Searching crystals that contain silicon for a chosen elastic constant C12

One by one, 9 crystals that contain silicon are calculated with LDA in the unnamed code, with the goal of finding an elastic constant C12 of 55.2 GPa within 3.0 GPa.

For each candidate, the table below lists the volume per atom obtained in earlier calculations.

```
candidate            volume per atom (Å³)
MnCo2Si (Heusler)                    10.4
TiSiC2 (P3m1)                        11.3
LaNbSiGeO8 (I-4m2)                   11.9
Zn8SiGe2Sn (I4/mmm)                  17.3
MoSi2 (P6_222)                       13.0
TiCoNiSi6 (I4mm)                     13.6
Si3GeSnC3 (P3m1)                     13.6
Mg8SiGe2Sn (I4/mmm)                  21.6
ScNbSiGeO8 (I-4m2)                   10.5
```

Among crystals that contain silicon, a larger volume per atom has mostly gone together with a lower elastic constant C12 in earlier results, and the search makes use of this.

For MoSi2, the first candidate, the calculated elastic constant C12 is 84.5 GPa.

This is too high, so a crystal with a larger volume per atom is chosen next: Zn8SiGe2Sn, with a volume per atom of 17.3 Å³. It gives 61.7 GPa.

Being above the target, this result leads us to Mg8SiGe2Sn, which has a larger volume per atom of 21.6 Å³. The calculation returns 27.1 GPa.

The search can be summarised briefly. Its guiding rule and the values found so far indicate a volume per atom between 17.3 Å³ and 21.6 Å³ for the wanted crystal. No candidate left to try has a value in that window, and so the search concludes without a result. Across the three runs, the value nearest the mark was 61.7 GPa, obtained for Zn8SiGe2Sn.